Calculations with PBEsol in VASP were used to find at which share of Ge replaced by Si the volume per atom of MgGeN2 (P3m1) came to 11.196 Å³, within 0.060 Å³. The runs were restricted to the following settings: 0, 33.3, 66.7 and 100 %.

A first calculation at 100 % yielded 10.868 Å³.

The first run, at an extreme setting, had fallen short of the target. With only one direction open, 66.7 % came next. Its result was 11.216 Å³. With this value inside the tolerance, the search was complete after two runs.